The aim is to identify which of 9 crystals that contain phosphorus has a bulk modulus of 183.08 GPa, within 5.00 GPa. The bulk modulus is calculated for one candidate at a time with PBEsol in the unnamed code. The following values of volume per atom were taken from earlier calculations on the candidates.

```
candidate,volume per atom (Å³)
TaSiP (P4/nmm),14.81
MgCdPb2P4 (I-4),26.36
HfRhP (half-Heusler),17.10
Al2GaAs2P (P3m1),21.95
Th4As3PTe4 (I-42m),26.16
TaVMoP3 (P3m1),14.19
AlInP2 (P-4m2),22.74
Ga3In2P5 (R3m),22.18
AlB5As2P4 (P3m1),13.47
```

For crystals that contain phosphorus, earlier results indicate that the bulk modulus is mostly lower where the volume per atom is larger. The candidates are chosen on this basis.

The search begins with MgCdPb2P4, giving 54.81 GPa. As the last result is too low, TaVMoP3, with a smaller volume per atom (14.19 Å³), was calculated next and gave 212.19 GPa. Joining the last two results by a straight line, the target corresponds to a volume per atom of approximately 16.44 Å³. The calculation for HfRhP, the nearest remaining candidate at 17.10 Å³, gave 179.94 GPa. This is within the tolerance of the target, so this crystal is the one sought, and the search was ended after three runs.